Target: a mean nearest-neighbour distance of 2.2739 Å for Be4I5Br3 (P1), within 0.0006 Å. To get there, the pressure is changed and each run is calculated in VASP 6.6.1 with r2SCAN+D3(BJ). Runs can be done only at 0, 0.5, 1 and 1.5 GPa.

Starting at 0 GPa, the calculation gives 2.2867 Å. Current value too high. As pressure usually brings the atoms closer together, 0.5 GPa is the setting to try now. It gives 2.2821 Å. Drawing a straight line through the two latest results points to roughly 1.39 GPa. At 1.5 GPa, the nearest setting, the value is 2.2738 Å. That is within the tolerance of the target, so the search stops here.